For TlS (I4/mcm), we searched for the pressure yielding a mean nearest-neighbour distance of 2.7344 Å within 0.0040 Å, with each run calculated at the r2SCAN level in VASP 6.6.1. Runs can be carried out only at 0, 2, 4 and 8 GPa, with no intermediate settings.

A first calculation at 0 GPa gives a value of 2.7777 Å.
It is known that pressure usually brings the atoms closer together. As the value reached so far is too high, the search moves to the side this points to, where 2 GPa gives 2.7487 Å.
The last step went in the right direction but not far enough, so we continued further to 4 GPa, which gives 2.7262 Å.
Although the target of 2.7344 Å falls between the results for 2 GPa and 4 GPa, which are neighbours among the available settings, neither lies within the tolerance. We therefore report 4 GPa as the closest setting, with 2.7262 Å. A straight line through the two results crosses the target at about 3.3 GPa.